## Search among crystals that contain phosphorus for a target bulk modulus

Calculations with PET-MAD-S 1.6 in UPET 0.3.1 are made for one candidate at a time to find which of 13 crystals that contain phosphorus has a bulk modulus of 42 GPa to within 1 GPa. Earlier calculations give the following values of volume per atom for the candidates.

| candidate | structure | volume per atom (Å³) |
|---|---|---|
| Al2GaIn3As4P2 | Pm | 24.69 |
| Al3GaInP5 | Imm2 | 21.44 |
| ScAlP2 | P-4m2 | 23.34 |
| AlIn3SbAsP2 | Ima2 | 27.18 |
| GaIn3SbP3 | R3m | 26.37 |
| AlIn2P3 | I-4m2 | 23.86 |
| Cd2Pb2Sb3P | C2 | 33.78 |
| Al2AsP | F-43m | 21.70 |
| In3SbAsP | Imm2 | 29.50 |
| Al6Sb2As3P | P31m | 24.57 |
| CdPbP2 | R3m | 27.18 |
| K2ZnCdP2 | P-6m2 | 26.01 |
| In3AsP2 | Imm2 | 26.59 |

Among crystals that contain phosphorus, a larger volume per atom has mostly gone with a lower bulk modulus in earlier results, and the search uses this to choose the next candidate. The search begins with AlIn2P3, for which the result is 69 GPa. The value exceeds the target. Next is In3SbAsP, which has a larger volume per atom (29.50 Å³). Result: 54 GPa. The result is too high. Cd2Pb2Sb3P, with a larger volume per atom (33.78 Å³), follows and gives 41 GPa. That matches the target of 42 GPa, so this crystal is the one sought. The search is complete after three runs.